## Finding the pressure that gives GaSe (R3m) a chosen volume per atom

Our task is to find the pressure for which the volume per atom of GaSe (R3m) comes to 23.28 Å³, allowing a deviation of 0.10 Å³. The calculations are done with vdW-DF3-opt1 in Quantum ESPRESSO 7.5. The available settings are 0, 1.5, 3 and 4.5 GPa. Any answer therefore has to be one of these values.

At 0 GPa, the starting point, the calculation yields 24.29 Å³. The result so far is too high. Since pressure lowers the volume per atom, the next setting should lie on the side that corrects this, so we ran 3 GPa, which gave 22.53 Å³.

Assuming the result changes linearly through the last two runs, the target lies at about 1.7 GPa. Using the nearest possible setting, 1.5 GPa, we obtain 23.26 Å³. This result meets the target within the tolerance, so we stopped the search at this point.